**Determination of the biaxial strain in its plane at which BiSbSe3 (single layer) attains a specified mean nearest-neighbour distance**

For BiSbSe3 (single layer), the biaxial strain in its plane is to be found at which the mean nearest-neighbour distance equals 2.8381 Å within 0.0020 Å. Runs are made with PBEsol in VASP 6.6.1. Runs are limited to the following settings: -2, -1, 0, +1 and +2 %.

Starting at 0 %, the calculation yields 2.8465 Å. A value that is too high has been obtained up to this point. Given that stretching a crystal usually moves its atoms apart, the next run is made at -2 %. The result is 2.8296 Å. A linear estimate from the last two results places the target near -1.0 %. The closest setting available is -1 %, which yields 2.8380 Å. Agreement with the target within the tolerance is reached, and the search is closed, three runs having been made.